This section asks which strain along [110] under uniaxial stress gives Cu7Ir (P4/mmm) a transverse strain of 0.55 %, within 0.06 %, and answers it with SevenNet-l3i5 calculations in SevenNet. Calculations can be done at -1.5, -0.75, +0.75 and +1.5 % and at no other setting.

At +1.5 %, the first run gives -0.57 %. It is known that a crystal that is stretched in one direction usually shrinks across it. With the current value too low, the search continues at +0.75 %, which yields -0.28 %.

By a linear estimate from the last two runs, the target lies at about -1.40 %. The next run is at -1.5 %, the nearest available setting, and gives 0.57 %. This is within the tolerance, and the search ends.

Every run described above is included in the table below, which keeps the order in which the runs were made.

| strain (%) | transverse strain (%) |
|---|---|
| 1.5 | -0.57 |
| 0.75 | -0.28 |
| -1.5 | 0.57 |